Sought is the crystal among 13 crystals of space group Cmmm with a minimum direct gap of 0.656 eV, within 0.080 eV. The minimum direct gap is calculated one candidate at a time with PBEsol in VASP.

The formation energy of each candidate is known from earlier calculations and is listed below.

| candidate | formation energy (eV/atom) |
|---|---|
| TlSbI4 | -0.5663 |
| Ti3PbO8 | -2.5455 |
| Zr3GeO8 | -3.0102 |
| Mg7ZnS8 | -1.3662 |
| SnSeO4 | -1.0900 |
| Li3TaNb2O9 | -2.5720 |
| TaBiO4 | -2.1568 |
| Mg3ZnS4 | -1.2425 |
| GaInN2 | 0.0418 |
| LuNbO4 | -3.1213 |
| Ti2SnPb3O9 | -2.0877 |
| Sc2AlInN4 | -1.2439 |
| Y3AlN4 | -1.5439 |

In choosing among the candidates, use is made of the observation that, for crystals of space group Cmmm, a higher formation energy mostly goes with a smaller minimum direct gap.

First, Mg7ZnS8 is calculated. Its minimum direct gap is 2.022 eV.

The result is too high. GaInN2, whose formation energy is higher at 0.0418 eV/atom, follows and gives 0.478 eV.

Since the value is too low, TlSbI4 is calculated next for its lower formation energy of -0.5663 eV/atom. The result is 0.627 eV.

This matches 0.656 eV within the tolerance, so the search is concluded with this crystal.